# Which strain along [0001] under uniaxial stress brings Ga3AlAs4 (P3m1) to the wanted uniaxial stress?

We look for the strain along [0001] under uniaxial stress at which the uniaxial stress of Ga3AlAs4 (P3m1) reaches −0.69 GPa, within 0.20 GPa, and answer this with GFN1-xTB calculations in tblite 0.8.0. At present the workflow accepts just the settings -1.5, -0.75, +0.75 and +1.5 %.

We begin with a run at +0.75 %, which gives 0.78 GPa. The current value is too high, and more stretching needs more tensile stress. The next run therefore uses −1.5 % and returns −1.61 GPa.

By a linear estimate, the target lies at about −0.63 %. The run at −0.75 %, the nearest available setting, gives −0.79 GPa. This is within the tolerance, so the search ends.